### Setting the density of Mn3FeNiPd3 (Imm2) by way of the strain along [100] under uniaxial stress

We look for the strain along [100] under uniaxial stress that brings the density of Mn3FeNiPd3 (Imm2) to 8.883 g/cm³ (tolerance 0.009 g/cm³), calculating with PET-OMat-S in UPET 0.3.1. The choice is limited to -3, -1.5, 0, +1.5 and +3 %. Settings in between can't be run.

The first run, at 0 %, gives 8.797 g/cm³.

The value so far is too low. Since stretching a crystal usually lowers its density, the next setting to try is -3 %. It gives 8.879 g/cm³.

This meets the target, and we stop.